This memo reports a search for the biaxial strain in its plane at which PbO (single layer) has a band gap of 2.37 eV, to within 0.02 eV. All runs use PBE in ABINIT. Only the following settings can be checked: 0, +0.75, +1.5 and +3 %.

The first run, at 0 %, gives 2.49 eV. The first run used the setting at one end of the range, and its value came out too high. Only settings on one side remain, so +0.75 % is next. It gives 2.40 eV. Right direction, but short of the target. Going on to +1.5 % gives 2.31 eV. No available setting meets the target. Neighbours +0.75 % and +1.5 % bracket 2.37 eV, yet both miss the tolerance. Closest: +0.75 %, at 2.40 eV. Linear interpolation puts the target at about +1.00 %.